Pressure required for a target effective electron mass in Al2SeS (R3m)

For Al2SeS (R3m), the pressure giving an effective electron mass of 0.439 mₑ, within 0.005 mₑ, was sought. The runs used PBE+D3(BJ) in VASP 6.6.1. Runs were available for 0, 1.5, 3 and 4.5 GPa, and only for these.

The search began at 0 GPa, which gave 0.487 mₑ. With the first run at the end of the range and its value too high, only one direction was left to search. The run at 1.5 GPa followed and returned 0.438 mₑ. With this the target of 0.439 mₑ was met within the tolerance, and the search stopped. An interpolation between the runs placed exactly 0.439 mₑ near 1.47 GPa.